LDA calculations in VASP locate the biaxial strain in the (100) plane that gives Li2SiO3 (Cmc2_1) a maximum zone-centre phonon frequency without LO shift of 1041.97 cm⁻¹, within 0.80 cm⁻¹. The setup permits calculations at -2.4, -1.6, -0.8 and 0 % and at no other settings.

A first calculation at 0 % returns 1031.29 cm⁻¹. The search opens at the extreme end of the range, and the result there is too low. That leaves settings on one side only. We run -0.8 % next and obtain 1036.81 cm⁻¹. The linear estimate from the last two runs puts the target near -1.55 %. We run the closest setting, -1.6 %, and get 1042.18 cm⁻¹. That meets the target of 1041.97 cm⁻¹ within the tolerance, and the search stops.